# Reaching a wanted density in FeNi2Pt (P-6m2): a scan of the strain along [1-100] under uniaxial stress

Using MACE-MPA-0 in MACE 0.3.16, we search for the strain along [1-100] under uniaxial stress that gives FeNi2Pt (P-6m2) a density of 11.920 g/cm³, within 0.008 g/cm³. The choice is limited to -2.4, -1.2, 0, +1.2 and +2.4 %, because runs were possible only at these settings.

Starting at 0 % gives a value of 12.011 g/cm³. Up to this point the value was too high. It is known that stretching a crystal usually lowers its density, so the search moved to +1.2 % and obtained 11.967 g/cm³.

A straight line through the last two runs reaches the target at about +2.5 %. The nearest available setting is +2.4 %, which gives 11.919 g/cm³. The difference from the target is within the tolerance, and the search was complete after three runs.